Tuning the formation energy of MgZnCd2O4 (Amm2) by share of O replaced by S

The aim is to find the share of O replaced by S at which the formation energy of MgZnCd2O4 (Amm2) reaches -1.24 eV/atom, within 0.03 eV/atom. This is determined from PBE calculations in the unnamed code. Results can be obtained for 0, 25, 50, 75 and 100 %, and for no setting in between or beyond.

Starting at 100 %, the result is -0.85 eV/atom. The first run used the setting at one end of the range. Its value was too high. Only settings on one side are left, so 75 % is next. It gives -0.97 eV/atom. A straight line through the last two runs reaches the target at about 19 %. The nearest available setting is 25 %, which gives -1.24 eV/atom. With this result the target of -1.24 eV/atom is met within the tolerance, after three runs in total.